Searching crystals with the rock-salt structure for a given lattice parameter a

The question now is which of 8 crystals with the rock-salt structure has a lattice parameter a of 5.85 Å, to within 0.03 Å. I calculate the lattice parameter a with CHGNet 0.3.0+D3(BJ) in the chgnet package, one candidate at a time. For every candidate the mean atomic mass is known in advance, as the following table shows.

| candidate | mean atomic mass (u) |
|---|---|
| NaBr | 51.45 |
| AgCl | 71.66 |
| KCl | 37.27 |
| NaCl | 29.22 |
| MgTe | 75.95 |
| AlN | 20.49 |
| LiI | 66.92 |
| LiCl | 21.20 |

I rely on a pattern seen earlier for crystals with the rock-salt structure: those with a higher mean atomic mass mostly show a larger lattice parameter a.

The first candidate is AlN. It gives 4.02 Å. The value falls short, so I look for a higher mean atomic mass and pick MgTe, at 75.95 u. Its result is 5.87 Å. That meets the target 5.85 Å within the tolerance, so the search ends with this crystal.